## Crystals of space group Cmc2_1: locating a crystal with a chosen effective hole mass

The goal is an effective hole mass of 0.68 mₑ, within 0.06 mₑ. We test 10 crystals of space group Cmc2_1 one by one, using r2SCAN in the unnamed plane-wave code.

Earlier calculations give the minimum direct gap of each candidate:

```
candidate  minimum direct gap (eV)
Sr2MgSb2                     1.481
Mg2CdSeS2                    2.950
LuTaO4                       4.346
Si2N2O                       5.611
Sr2ZnAsP                     0.907
MgCd2Se3                     1.751
Al3BN4                       4.569
Ge2As2O                      1.292
Ga2BP3                       1.803
Al3As2P                      2.492
```

Earlier results for crystals of space group Cmc2_1 show that a larger minimum direct gap mostly goes with a larger effective hole mass. This guides the choice. A first calculation, for Si2N2O, gives 2.44 mₑ. This is too high, so a crystal with a smaller minimum direct gap is next: MgCd2Se3, with 1.751 eV. It gives 0.42 mₑ. The last two results suggest, by a linear estimate, a minimum direct gap of about 2.248 eV. Al3As2P is closest among those left, at 2.492 eV. It yields 0.37 mₑ. The result for Al3As2P moved away from the target, against the rule of thumb. So minimum direct gap is not all that counts. The search goes on. Since the value is too low, we try LuTaO4. Its minimum direct gap of 4.346 eV is larger. The result is 1.86 mₑ. Linear estimate: a minimum direct gap of about 2.878 eV. Nearest remaining candidate: Mg2CdSeS2, at 2.950 eV. Result: 0.69 mₑ. The result is close enough to 0.68 mₑ, so this is the crystal looked for.